We screen 14 crystals of space group Fmm2 that contain boron for a formation energy of -0.273 eV/atom, allowing 0.020 eV/atom, with sequential PET-OMat-S calculations in UPET.

The following table collects the mean nearest-neighbour distance of each candidate as obtained in earlier calculations.

```
candidate  mean nearest-neighbour distance (Å)
Fe3PtB2                                   2.21
Fe3NiB2                                   2.14
FeNi3B2                                   2.13
Ga2B2Sb3P                                 2.25
Fe2NiPtB2                                 2.19
Ga2B2SbP3                                 2.15
CoNi2PtB2                                 2.16
FeCoPt2B2                                 2.26
Fe2NiRuB2                                 2.18
Al2B2SbP3                                 2.16
Fe3PdB2                                   2.21
In2B2SbP3                                 2.19
Al2B2P3N                                  1.88
FeCo3B2                                   2.12
```

In earlier results for crystals of space group Fmm2 that contain boron, crystals with a larger mean nearest-neighbour distance mostly show a higher formation energy. The search relies on this trend.

Our first calculation, for Fe3PdB2, gives -0.129 eV/atom. This is too high, so we turn to a crystal with a smaller mean nearest-neighbour distance: FeCo3B2, with a mean nearest-neighbour distance of 2.12 Å, gives -0.274 eV/atom. The value matches the target of -0.273 eV/atom within the tolerance, so this crystal ends the search after two runs.